**Finding the strain along [001] under uniaxial stress that gave Si3Bi4O12 (I-43d) a set volume per atom**

Aim of this series: the strain along [001] under uniaxial stress giving Si3Bi4O12 (I-43d) a volume per atom of 14.14 Å³ within 0.01 Å³, found from runs with PBEsol in VASP 6.6.1. We could run the calculations at -1.6, -0.8, 0, +0.8 and +1.6 %, and at no other settings.

A first calculation at 0 % gave 14.28 Å³. The value so far was too high. Since stretching a crystal usually gives it more volume, the next run used -1.6 %, on the side this pointed to, and gave 14.14 Å³. This result was close enough to the target of 14.14 Å³, within the tolerance, and the search was finished.